The task is to identify which of 9 crystals of three elements has a formation energy within 0.04 eV/atom of -1.02 eV/atom, calculating the formation energy with r2SCAN+D3(BJ)-ATM+SOC in the unnamed code for one candidate at a time. The candidates and their mean nearest-neighbour distances, as obtained in earlier calculations, are as follows.

| candidate | structure | mean nearest-neighbour distance (Å) |
|---|---|---|
| TaNb2N3 | R32 | 2.2192 |
| PtSn3S8 | P-3m1 | 2.4705 |
| YAuGe | P6_3mc | 2.7253 |
| Ti4CN2 | I-4m2 | 2.0684 |
| Nb4CN2 | I-4m2 | 2.1682 |
| GaTlS2 | P-6m2 | 2.4650 |
| YCdGe | P6_3/mmc | 2.8142 |
| GaHgS2 | P-6m2 | 2.4183 |
| W3MoS8 | P-6m2 | 2.4046 |

For crystals of three elements, earlier results indicate that the formation energy is mostly higher where the mean nearest-neighbour distance is larger. The choice of candidates follows this trend. For GaHgS2, the first candidate, the formation energy comes out at -0.33 eV/atom. That is too high, so a crystal with a smaller mean nearest-neighbour distance comes next: Nb4CN2, with a mean nearest-neighbour distance of 2.1682 Å. It gives -0.99 eV/atom. This crystal meets the target of -1.02 eV/atom, and the search stops here.